Screening crystals that contain tellurium by minimum direct gap

For 12 crystals that contain tellurium, LDA calculations in FLEUR determine the minimum direct gap one crystal at a time until one matches 1.61 eV within 0.06 eV. All structures use geometries that PBE relaxed beforehand.

We already know the mean atomic mass of every candidate, as the following table shows.

```
candidate           mean atomic mass (u)
MgPb2TeO6 (Fm-3m)                  66.23
MgCd2HgTe4 (Cm)                   120.01
ZnCd2Te3 (I-4m2)                  112.17
ZnCd2TeSe2 (P3m1)                  95.96
Ca4TeCI2 (C2/m)                    69.22
KScTeS (R3m)                       60.93
BeCd3Te2Se2 (P3m1)                 94.92
Mg4Te3Se (P3m1)                    69.87
Pb4Te3Se (R-3m)                   161.32
Mg2CdHgTe4 (Cm)                   109.00
Mg2TeS (P-4m2)                     52.07
SnPb2Te2Se (P-3m1)                144.55
```

In earlier results, crystals that contain tellurium whose mean atomic mass is higher mostly show a minimum direct gap that is smaller. The choice of candidates relies on this. ZnCd2TeSe2 comes first and gives a minimum direct gap of 0.23 eV. The result falls short of the target. We pick Mg2TeS, with a lower mean atomic mass of 52.07 u, and obtain 1.57 eV. With this result inside the tolerance, the search is complete.